Picking one of the crystals of 5 elements by its band gap

The task was to find a crystal with a band gap of 2.239 eV, within 0.100 eV, among 9 crystals of 5 elements. Calculations used PBE in Quantum ESPRESSO, one crystal after another. Each candidate came with a known mean atomic mass, shown below.

```
candidate       structure  mean atomic mass (u)
Al3GaSb2AsP            Pm                 62.51
AlGa5In2As6N2          Cm                 67.67
ScAl2Ga2In3O12         R3                 38.74
Na2AlInSi4O12          C2                 24.61
HfSiGe3SnAs8           Pm                 81.61
LiTiSnSbO6             R3                 39.13
BaSrZrSnO6           Pmm2                 53.09
KLiNbBiO6              R3                 44.39
Ni2PdPtIr4Si8          Cm                 88.28
```

For crystals of 5 elements, earlier data linked mean atomic mass and band gap. A higher mean atomic mass mostly came with a smaller band gap. That guided which candidate we tried. The search began with HfSiGe3SnAs8, which gave 0.000 eV. The result was below the target. We chose BaSrZrSnO6, whose mean atomic mass was lower at 53.09 u. It gave 3.147 eV. A linear estimate placed the target at a mean atomic mass of about 61.32 u. Among the remaining crystals, Al3GaSb2AsP was closest at 62.51 u. It came out at 0.296 eV. The search ended without a match. The results so far and the search rule put the wanted mean atomic mass between 53.09 u and 62.51 u. No untried candidate lay in that range. The closest result was that of BaSrZrSnO6, at 3.147 eV.